The task is to find a crystal with a minimum direct gap of 0.71 eV, within 0.07 eV, among 12 crystals that contain sulfur. Calculations run one by one with HSEsol in VASP 6.6.1. Before these calculations, the geometries were relaxed with PBE+D3(BJ). Already available for all candidates: the mean atomic mass.

| candidate | mean atomic mass (u) |
|---|---|
| TaGaSe2S2 (Pm) | 79 |
| WMoSeS3 (Pm) | 76 |
| In4TeSe2S (P3m1) | 97 |
| ZrS2 (CdI2 type) | 52 |
| ZrSn3Se4S4 (P3m1) | 74 |
| Mo2SeS3 (P3m1) | 61 |
| Bi4Te3S3 (Cm) | 131 |
| Hf2TiSe2S4 (P-3m1) | 77 |
| MoTeS (P6_3mc) | 85 |
| Cd2SbPS6 (Cm) | 57 |
| Bi2S2O (P4/nmm) | 100 |
| AlBiS3 (P3m1) | 66 |

Guide for this search: among crystals that contain sulfur, those with a higher mean atomic mass mostly have a smaller minimum direct gap. This comes from earlier results. Candidate 1 is ZrSn3Se4S4. The calculated minimum direct gap is 1.53 eV. Too high. So the next pick has a higher mean atomic mass. Bi2S2O, with 100 u, gives 1.18 eV. That is too high. Next comes a crystal with a higher mean atomic mass: Bi4Te3S3, at 131 u. It gives 0.74 eV. This crystal fits. The search is complete after three runs.